Among 15 crystals of space group P-6m2, we look for one whose density is 2.8 g/cm³, allowing 0.3 g/cm³. Each candidate's density is calculated in turn using PBEsol in SIESTA 5.4.2. Each candidate's mean atomic mass is known already. These values are listed below.

| candidate | mean atomic mass (u) |
|---|---|
| InCu4Ag | 79.48 |
| Sr2Y2P2C | 61.00 |
| Cu2TeSe | 83.42 |
| BaAlGe | 78.98 |
| Ag3Bi | 133.15 |
| La2BrNF2 | 68.29 |
| Y2In3Cd3 | 107.44 |
| SrAg4Au | 119.35 |
| Sc2GaInO6 | 37.04 |
| Li2CdGe | 49.73 |
| Al2CO | 20.49 |
| Ca3ZrAs2C | 53.33 |
| ZnCdO2 | 52.45 |
| Li6SeC | 16.58 |
| TaSbS2 | 91.71 |

To decide which candidate to try, we rely on earlier results for crystals of space group P-6m2, in which those with a higher mean atomic mass mostly also have a higher density.

For the first candidate, Sc2GaInO6, the calculation gives 5.1 g/cm³. That is too high, so the next candidate should have a lower mean atomic mass: Li6SeC, with 16.58 u, which gives 2.0 g/cm³. A linear estimate based on the last two results gives a mean atomic mass of about 21.86 u, and Al2CO, with 20.49 u, is closest among the remaining candidates. Its result is 3.2 g/cm³. After three runs, the search stops without finding the crystal it was meant to find. The rule behind the search and the values obtained so far place the wanted mean atomic mass between 16.58 u and 20.49 u, but no remaining candidate has a mean atomic mass in that range. Of the crystals computed, Al2CO came closest, with 3.2 g/cm³.